Finding a target mean nearest-neighbour distance among crystals of space group R-3m

Task: which of 11 crystals of space group R-3m has a mean nearest-neighbour distance of 2.48 Å, within 0.05 Å? We calculate the mean nearest-neighbour distance with PBEsol in GPAW 26.7.0, one candidate at a time. The table below lists the known mean atomic mass of each candidate.

| candidate | mean atomic mass (u) |
|---|---|
| Nb7Co6 | 77 |
| NiRuGe4 | 75 |
| MnCoS2 | 44 |
| K4TaInCl12 | 49 |
| BaMgSe2 | 80 |
| Cs2CdS2O6 | 49 |
| LuTlTe2 | 159 |
| CuW | 124 |
| Sr2AsBr | 83 |
| LaCuO2 | 59 |
| ZrHfSe4 | 98 |

This rule holds for crystals of space group R-3m in earlier results: if the mean atomic mass is higher, the mean nearest-neighbour distance is mostly larger too. It guides the search.

First we calculate LuTlTe2. Its mean nearest-neighbour distance is 3.10 Å.

The value is above the target. So the next crystal should have a lower mean atomic mass. ZrHfSe4 has 98 u, and it gives 2.66 Å.

A straight line through the last two results puts the target at a mean atomic mass of about 73 u. Of the crystals left, NiRuGe4 comes nearest, with 75 u. It gives 2.47 Å.

So this crystal is the one we wanted. We stop.